Selection from crystals of the WC type by density

Using MACE-MPA-0 in MACE 0.3.16, we calculate the density of 9 crystals of the WC type in sequence until one reaches 7.2 g/cm³ within 0.2 g/cm³.

The mean atomic mass of each candidate is already known and listed below.

```
candidate  mean atomic mass (u)
AgAu                        152
InSb                        118
HfGa                        124
AlCu                         45
HfTe                        153
GeS                          52
CrP                          41
MnFe                         55
ZrHf                        135
```

Among crystals of the WC type, previous calculations indicate that those with a higher mean atomic mass tend to have a higher density. The search uses this trend. First, CrP is calculated, yielding 5.7 g/cm³. This is too low, so a crystal with a higher mean atomic mass follows: GeS, with 52 u. It gives 4.2 g/cm³. Contrary to the expected trend, GeS moves the result away from the target. The mean atomic mass is clearly not the whole story. Since the value lies below the target, we choose InSb, a crystal with a higher mean atomic mass (118 u). It returns 7.1 g/cm³. This crystal meets the target of 7.2 g/cm³ within the tolerance, so the search stops here.